Calculations with PBE in GPAW 26.7.0 were used to find the strain along [0001] under uniaxial stress at which the volume per atom of RbAgGeF6 (P3m1) is 17.343 Å³, within 0.010 Å³. The setting can only take the values -0.8, 0, +0.8 and +1.6 %.

Starting at +0.8 % gives 17.243 Å³. Current result: too low. Stretching a crystal usually gives it more volume, so the correction points one way, and +1.6 % is the next run. It gives 17.338 Å³. That is within the tolerance of the target, so the search stops here after two runs.